# Finding the biaxial strain in its plane that gives InClO (single layer) the wanted ionisation energy

The question for InClO (single layer) is which biaxial strain in its plane puts its ionisation energy at 7.75 eV, allowing 0.01 eV either way. We find out with PBE calculations in GPAW 26.7.0. Only the settings -1.2, 0, +1.2 and +2.4 % were available for the calculations.

Starting with 0 %, we get 7.71 eV.
The result falls short of the target, and one run gives no direction, so the next run is at -1.2 %. It gives 7.65 eV.
The straight line through the last two points meets the target at roughly +0.8 %. At +1.2 %, the closest available setting, the result is 7.77 eV.
The search ends without a match. The target of 7.75 eV falls between the results for the neighbouring settings 0 % and +1.2 %, but both miss it by more than the tolerance. Of the two, +1.2 % comes closest with 7.77 eV, and a straight line between them meets the target at about +0.8 %.